This search aims to identify, among 8 crystals of space group I-4, one whose formation energy equals -0.5043 eV/atom within 0.0200 eV/atom. The formation energy of each candidate is computed individually with PET-OMAD-S in UPET.

The table below gives the known mean atomic mass of every candidate.

| candidate | mean atomic mass (u) |
|---|---|
| Al2GaInN4 | 36.82 |
| LiZnPTe4 | 87.67 |
| Ca2TiGeAs4 | 62.54 |
| CdCu2SiSe4 | 72.93 |
| NaBeAgSnSe4 | 71.81 |
| CuAu2PS4 | 77.09 |
| AgAuHgSiS4 | 82.72 |
| LiIn2AgS4 | 59.09 |

In earlier results for crystals of space group I-4, the formation energies and mean atomic masses mostly rise together: a higher mean atomic mass goes with a higher formation energy. The search draws on this.

1. For AgAuHgSiS4, the first candidate, the result is -0.2768 eV/atom.
2. To bring the result down, a candidate with a lower mean atomic mass is needed. The next calculation is for NaBeAgSnSe4, with a mean atomic mass of 71.81 u, and gives -0.4950 eV/atom.

With this result inside the tolerance, the search identifies this crystal as the one sought.